We calculate the density of 16 crystals of space group I4/mcm that contain boron with PET-OMat-S in UPET, one candidate at a time, until one comes within 0.300 g/cm³ of 8.434 g/cm³.

For every candidate the mean atomic mass is known in advance, as shown here.

| candidate | mean atomic mass (u) |
|---|---|
| Pd2B | 74.55 |
| Ta2B | 124.24 |
| MnFe4SiB2 | 41.00 |
| Ni2B | 42.73 |
| Co2B | 42.89 |
| Fe5SnB2 | 52.44 |
| Mn2B | 40.23 |
| W2B | 126.16 |
| Fe5SiB2 | 41.12 |
| Mo2B | 67.57 |
| Mo5SiB2 | 66.18 |
| Fe5B2P | 41.48 |
| Ta5SiB2 | 119.31 |
| V5SiB2 | 38.05 |
| Nb2B | 65.54 |
| Fe2B | 40.83 |

Previous results for crystals of space group I4/mcm that contain boron show density mostly increasing with mean atomic mass, so the candidates are chosen with that in mind. The first candidate is Ta5SiB2, and its density comes out at 14.026 g/cm³. That is too high, so we move to a crystal with a lower mean atomic mass: Nb2B, at 65.54 u. It gives 7.817 g/cm³. A straight line through the last two results puts the target at a mean atomic mass of about 70.88 u. Of the candidates left, Mo2B comes nearest with 67.57 u, and it gives 9.176 g/cm³. Above target. Going to a lower mean atomic mass, we calculate Mo5SiB2 (66.18 u) and get 8.658 g/cm³. This is the crystal we were looking for, and the search ends here.